**The biaxial strain in the (001) plane at which TaNbAsP (Pmm2) reaches a target strain normal to the plane**

We look for the biaxial strain in the (001) plane at which the strain normal to the plane of TaNbAsP (Pmm2) reaches -0.68 % within 0.10 %, and answer this with r2SCAN calculations in VASP. Calculations are possible at -1.5, -0.75, +0.75 and +1.5 % and at no intermediate or further settings.

The first run, at -1.5 %, gives 1.45 %.

The value so far is too high. Since a crystal that is stretched in a plane usually gets thinner across it, the next run moves to +0.75 %, which gives -0.65 %. With this value inside the tolerance, no further run is needed.